We search for the biaxial strain in the (001) plane that brings the band gap of MgZnAl4O8 (F-43m) to 6.016 eV, with a tolerance of 0.020 eV. Each run uses HSE06@PBE in GPAW. The crystal structures were relaxed with PBE before these calculations. The choice of settings is limited to 0, +1.2, +2.4 and +3.6 %.

At +3.6 %, the first calculation yields 5.816 eV.

The first result, taken at an end of the range, was too low. This leaves only one direction open. Running with +2.4 % gives 5.920 eV.

Fitting a straight line to the last two results puts the target near +1.3 %. The run at +1.2 %, the nearest setting, gives 6.030 eV.

The value is close enough to the target, so the search ends after three runs.